I looked for the biaxial strain in the (001) plane at which TaO2F (P4_2/mmc) has an in-plane stress of -7.56 GPa, within 1.00 GPa. The runs used PBE in VASP. We can only run it at -3, -1.5, +1.5 and +3 %.

The first run, at +1.5 %, gave 6.48 GPa. The value is too high. From physics, more stretching needs more tensile stress. So the next run uses -1.5 %. The result is -7.79 GPa. This lies within the tolerance of the target. The search took two runs. Between the runs, an interpolation puts exactly -7.56 GPa near -1.45 %.